Choice of the strain along [001] under uniaxial stress for a given minimum direct gap of Al2GaAs3 (I-4m2)

The aim is to find the strain along [001] under uniaxial stress at which Al2GaAs3 (I-4m2) has a minimum direct gap of 2.396 eV, to within 0.003 eV. Calculations use TASK in GPAW. All structures had first been relaxed using PBEsol. The available settings are -1, 0, +1 and +2 %. No other settings can be run.

The search begins at 0 %, which gives 2.371 eV.

The value is too low, and the direction is not yet known. A run at +2 % gives 2.395 eV. The result meets the target of 2.396 eV within the tolerance. The search ends after two runs.